Calculations with PBEsol in GPAW are used to find a biaxial strain in the (10-10) plane for Hf (hcp). At that setting, the mean nearest-neighbour distance should equal 3.1260 Å within 0.0030 Å. Runs are possible at -1.5, -0.75, 0, +0.75 and +1.5 %, and at no other setting.

The first run, at +0.75 %, gives 3.1120 Å.

The current value is too low. We recall that stretching a crystal usually moves its atoms apart. This points to +1.5 % as the next setting, and the calculation gives 3.1276 Å. That value falls within the tolerance, and the search stops here.